**Identifying a crystal with a set elastic constant C13 among crystals of space group I-4m2**

Using VASP 6.6.1 with LDA, elastic constant C13 is calculated candidate by candidate to find which of 8 crystals of space group I-4m2 reaches 50.11 GPa within 3.00 GPa. As a starting point, the table below gives the mean nearest-neighbour distance of each candidate from earlier calculations.

```
candidate    mean nearest-neighbour distance (Å)
ScTaO4                                    1.9798
LuTaO4                                    1.9913
In5SbAs2P2                                2.5929
Ga3As2P                                   2.3887
Mg2CdHg2Se5                               2.5826
Al2InP3                                   2.3876
Al2InAs3                                  2.4753
Al2InSb3                                  2.6812
```

Earlier results for crystals of space group I-4m2 indicate that those with a larger mean nearest-neighbour distance mostly have a lower elastic constant C13, which is used to guide the search.

1. We begin with Al2InP3, obtaining 64.60 GPa.
2. Next is Al2InAs3, whose mean nearest-neighbour distance of 2.4753 Å is larger. Its result is 54.09 GPa.
3. Next comes Mg2CdHg2Se5, whose mean nearest-neighbour distance of 2.5826 Å is closest to the linear estimate of 2.5085 Å. Its result is 48.47 GPa.

This identifies the crystal sought, which concludes the search.